## Selecting a crystal from crystals of two elements by its mean nearest-neighbour distance

This part of the report searches 8 crystals of two elements for one with a mean nearest-neighbour distance of 2.6323 Å, within 0.0400 Å, and the mean nearest-neighbour distance of each candidate is calculated in turn with PET-OMat-S+D3(BJ) in UPET 0.3.1.

The table below lists the known mean atomic mass of all the candidates.

| candidate | structure | mean atomic mass (u) |
|---|---|---|
| NaCl | P6_3/mmc | 29.2 |
| SiC | wurtzite | 20.0 |
| TiO2 | P4_2/nmc | 26.6 |
| In2Te5 | I4/m | 123.9 |
| AlSe | P-6m2 | 53.0 |
| ZrSe2 | Pca2_1 | 83.1 |
| SrSe | CsCl type | 83.3 |
| TiO2 | Pbcn | 26.6 |

For crystals of two elements, earlier results indicate that a higher mean atomic mass usually goes together with a larger mean nearest-neighbour distance. This helped in deciding which candidate to try.

Starting with TiO2 (Pbcn), the mean nearest-neighbour distance comes out as 1.8738 Å.

Because the last result is too low, ZrSe2 was taken next, as its mean atomic mass of 83.1 u is higher, and the calculation gives 2.6448 Å.

That is within the tolerance, which identifies this crystal as the one being searched for.